The target is a bulk modulus of 68.9 GPa within 7.0 GPa. Candidates are 12 crystals that contain platinum, calculated successively with PET-OMAD-S in UPET 0.3.1.

Earlier calculations give the volume per atom of each candidate:

| candidate | structure | volume per atom (Å³) |
|---|---|---|
| PtWSi | Pnma | 14.31 |
| Pd2Pt2SiGe3 | I4mm | 15.28 |
| PtTe2 | CdI2 type | 24.46 |
| AgPtW2 | Pmm2 | 15.42 |
| Sr2Mg5Pt5 | Amm2 | 19.91 |
| BaHfPt2 | Amm2 | 25.08 |
| PdPtSe4 | Pca2_1 | 19.31 |
| LiPtClO6 | P312 | 10.55 |
| Ti2Pt2SiGe | P-4m2 | 16.93 |
| Ta2PtW | Ama2 | 16.41 |
| Au3Pt | Cu3Au type | 16.37 |
| Ta5Pt2W | P-4m2 | 16.63 |

The choice is guided by earlier results for crystals that contain platinum: those with a larger volume per atom mostly have a lower bulk modulus.

The calculation begins with Sr2Mg5Pt5 and yields 77.2 GPa.

The result exceeds the target. Next is PtTe2, with a larger volume per atom of 24.46 Å³, which yields 63.0 GPa.

This crystal is the one sought, and the search ends.